The aim here is to find the biaxial strain in the (010) plane that gives Zn4TeSeS2 (Pmm2) a band gap of 1.14 eV, within 0.01 eV. All runs use PBEsol, in GPAW. Runs are available only at -3, -2, -1 and 0 %.

A first run is made at 0 %. The result is 1.16 eV.

Too high a result at the end of the range leaves only one direction open. The first run gave such a result. The next run therefore uses -1 %. It yields 1.14 eV. This meets the target of 1.14 eV within the tolerance. The search is complete.